The question was which of 9 crystals that contain silicon would reach a band gap of 0.44 eV, to within 0.10 eV. To answer it, the band gap was calculated for one candidate after another with PBE, using Quantum ESPRESSO 7.5. For the geometry, structures that had previously been relaxed with PBEsol were used.

The known mean atomic mass of the candidates is listed in the next table.

```
candidate    structure  mean atomic mass (u)
SnSiO4           F-43m                 35.13
SiGe                R3                 50.36
Si3SnO8           Imm2                 27.58
Ti2Ta2Si3Ge       Pmmm                 76.81
ZrPdSi2         Pmn2_1                 63.45
ZrSi2N4         P2_1/m                 29.06
CdCuSi        P6_3/mmc                 68.01
SiCO4               Cc                 17.35
ZrW3Si2Ge2        Pmm2                105.52
```

Earlier results for crystals that contain silicon showed that those with a higher mean atomic mass mostly had a smaller band gap, and this was used to guide the choice of candidates.

1. For the first candidate, ZrPdSi2, the band gap was 0.00 eV.
2. Because the result was too low, the search turned to a lower mean atomic mass. SiGe, with a mean atomic mass of 50.36 u, gave 0.40 eV.

This crystal was therefore the one sought, found after two runs.